Search over the biaxial strain in the (110) plane for a desired volume per atom of Mn2InAu (P4/mmm)

The target is a volume per atom of 16.646 Å³ for Mn2InAu (P4/mmm), to within 0.050 Å³. Runs with MACE-MPA-0 in MACE at different values of the biaxial strain in the (110) plane are used to locate it. We were able to run the calculations at -2, -1, 0, +1 and +2 %, and at no other settings.

We begin at 0 %, which yields 17.103 Å³. Because stretching a crystal usually gives it more volume, a result that is too high tells us which side of the range to try next. We therefore choose −1 % and obtain 16.879 Å³. A straight line through the last two runs reaches the target at about −2.0 %. The nearest available setting is −2 %, which gives 16.656 Å³. This lies within the tolerance, which completes the search.

The table below lists all runs described above, in the order in which they were made.

```
strain (%)  volume per atom (Å³)
0                         17.103
−1                        16.879
−2                        16.656
```